## Search for the biaxial strain in the (0001) plane that gives VAl (WC type) a target volume per atom

At which biaxial strain in the (0001) plane does VAl (WC type) have a volume per atom of 14.384 Å³? A deviation of up to 0.030 Å³ is accepted. The search uses PBEsol calculations run in GPAW. No runs can be made at settings other than -0.75, 0, +0.75 and +1.5 %.

At -0.75 %, the first run gives 14.028 Å³.

The current value is too low. It is known that stretching a crystal usually gives it more volume. The next setting is chosen on that basis. The run uses 0 %. It gives 14.199 Å³.

A straight line through the last two runs reaches the target at about +0.81 %. The nearest available setting is +0.75 %. It gives 14.368 Å³.

This value is within the tolerance around the target of 14.384 Å³. The search is complete after three runs.